### Finding the biaxial strain in the (0001) plane that gives Ge3N4 (P6_3/m) a chosen volume per atom

This search looks for the biaxial strain in the (0001) plane that gives Ge3N4 (P6_3/m) a volume per atom of 12.978 Å³ ± 0.030 Å³. The runs are made with PBEsol in VASP. The available settings are limited to 0, +1, +2 and +3 %.

The search begins at 0 %, which gives 12.358 Å³. So far the value is too low. It is known that stretching a crystal usually gives it more volume. This points to +1 % as the next setting. The result is 12.552 Å³. A linear estimate from the last two runs puts the target at about +3.2 %. The closest setting on offer is +3 %. It gives 12.958 Å³. This matches the target of 12.978 Å³ within the tolerance. The search stops here.